It is to be determined which of 12 crystals of space group P3m1 reaches a bulk modulus of 83 GPa, with a tolerance of 8 GPa. The calculations are run one candidate at a time in the unnamed plane-wave code, with PBEsol. For reference, formation energy is listed below for all candidates, taken from calculations made earlier.

```
candidate	formation energy (eV/atom)
In2CS	0.25
NbVCO	-1.20
TaNbSi	-0.05
Ge11Pb	0.09
Ge2Sn3C	0.49
TaMoCS	-0.48
TiAl2Mo3C2	-0.40
AlAgS2	-0.74
Y3AlN4	-1.43
AlIn5As3N3	0.05
NiRhRu2	0.05
AlWCN	-0.25
```

Previous calculations on crystals of space group P3m1 mostly show a lower bulk modulus for those with a higher formation energy. The search was guided accordingly.

A first calculation for TaMoCS yields 258 GPa.

The value lies above the target, and a candidate with a higher formation energy is taken: Ge2Sn3C (0.49 eV/atom), which gives 64 GPa.

The linear estimate from the last two results is a formation energy of about 0.40 eV/atom. The remaining candidate nearest to that is In2CS, at 0.25 eV/atom, and it gave 74 GPa.

With the result below the target, Ge11Pb is calculated next, as its formation energy of 0.09 eV/atom is lower. This yields 61 GPa.

The rule of thumb is not followed by Ge11Pb, whose result lies further from the target. Other factors than the formation energy must play a part, and the search is continued. Since the value is too low, a lower formation energy is looked for. TaNbSi (−0.05 eV/atom) is chosen and gives 171 GPa.

Too high a value is found, so the search moves to a higher formation energy. For AlIn5As3N3, with 0.05 eV/atom, 82 GPa is obtained.

With this, the sought crystal is found, and no further candidates were calculated.